At what biaxial strain in the (001) plane is the c-axis Drude plasma energy of Nb (bcc) equal to 9.33 eV, within 0.01 eV? We settle this with PBEsol calculations in the unnamed code. Keep in mind that the runs are limited to -1.5, -0.75, +0.75 and +1.5 %.

At +0.75 %, the first result is 9.44 eV. Too high so far. A second run at -1.5 %, to learn the direction, gives 9.33 eV. The run at -1.5 % gives 9.33 eV, close enough to 9.33 eV, and we stop after two runs.